The goal is a formation energy of −0.65 eV/atom for ReWS4 (single layer), within 0.02 eV/atom, by adjusting the share of S replaced by Se. The runs below were done with optB88-vdW in CP2K 2026.2. The set of settings is fixed at 0, 25, 50, 75 and 100 %, and runs outside that set are not possible.

At 75 % the result is −0.33 eV/atom. Too high so far. To see which way the value moves, a second run at 50 % is needed, and it gives −0.44 eV/atom. The linear estimate from the last two runs is about 2 %. The nearest setting I can use is 0 %, and it gives −0.65 eV/atom. That counts as a match for the target, and the search is finished after three runs.